## A search among crystals that contain molybdenum for a given elastic constant C33

The target is an elastic constant C33 of 294 GPa, within 20 GPa. There are 16 crystals that contain molybdenum to choose from. Each is calculated in turn with SevenNet-l3i5 in SevenNet 0.13.0.

The formation energy of every candidate is known from earlier calculations. We list them below.

| candidate | formation energy (eV/atom) |
|---|---|
| NbCo6Mo (P-6m2) | -0.1494 |
| VMoN2 (P3m1) | -0.7633 |
| TaNbW5Mo (R3m) | -0.0947 |
| ReMoP2 (P-3m1) | -0.4208 |
| AgMo (WC type) | 0.5620 |
| Ti2NbMoN4 (P3m1) | -1.1061 |
| TiV2MoN4 (P3m1) | -1.0247 |
| HfMo2N3 (P-3m1) | -0.7195 |
| Zr3VMo2N6 (P3m1) | -0.9216 |
| HfMoC (P3m1) | -0.4503 |
| Nb5MoC3N3 (P3m1) | -0.6233 |
| Al10WMo (P312) | -0.2316 |
| TiCo4Mo (P-6m2) | -0.2233 |
| Mo2GeC (P-6m2) | -0.0974 |
| NbMo3CN3 (P3m1) | -0.4436 |
| WMoN2 (P4/mmm) | 0.0936 |

We choose candidates using a trend in earlier results for crystals that contain molybdenum. In these, the elastic constant C33 is mostly lower when the formation energy is higher.

For ReMoP2, the first candidate, the calculated elastic constant C33 is 433 GPa.

The value exceeds the target. TaNbW5Mo, whose formation energy is higher at -0.0947 eV/atom, is calculated next. It gives 362 GPa.

Joining the last two results by a straight line points to a formation energy near 0.2176 eV/atom. WMoN2 is nearest among those left, with 0.0936 eV/atom, and gives 428 GPa.

The result for WMoN2 moved away from the target, against the rule of thumb. So the formation energy is not all that counts. The search goes on. Since the value is too high, we move to a higher formation energy. The candidate is AgMo (0.5620 eV/atom), which gives 285 GPa.

The result for AgMo is 285 GPa, which meets the target of 294 GPa. The search needed four runs.